Which of 9 films that contain arsenic has an electron affinity of 3.99 eV, within 0.02 eV? We calculate the electron affinity one candidate at a time with r2SCAN in the unnamed code. We relax the crystal structures with PBEsol before these calculations. Previous calculations supply the band gap for all candidates. We list them here.

| candidate | crystal structure | film | band gap (eV) |
|---|---|---|---|
| In5As3P2(11-20) | R3m | 8.5 Å | 1.4 |
| AlGaInAs3(110) | C222_1 | 5.5 Å | 0.2 |
| In2SbAs(11-20) | R3m | 11.1 Å | 0.8 |
| Ga3InSbAs3(010) | Cm | 10.4 Å | 0.9 |
| Ga3Sb2As(110) | Cmc2_1 | 4.1 Å | 1.8 |
| Ga5SbAs2P2(100) | Imm2 | 8.0 Å | 0.9 |
| AlGaIn2As4(010) | Cm | 4.2 Å | 1.9 |
| Cd4As2S(11-20) | P3m1 | 6.7 Å | 1.4 |
| In2AsP(11-20) | R3m | 4.2 Å | 1.9 |

The choice of candidates follows earlier results for films that contain arsenic, in which those with a larger band gap mostly show a smaller electron affinity.

Our first calculation, for In2AsP(11-20), yields 3.52 eV.

Too low, so we pick In2SbAs(11-20), with a smaller band gap of 0.8 eV, and get 4.12 eV.

This is too high, so we move to a crystal with a larger band gap: Ga5SbAs2P2(100), with 0.9 eV. It gives 4.01 eV.

That hits the target: Ga5SbAs2P2(100) gives 4.01 eV, and the search ends after three runs.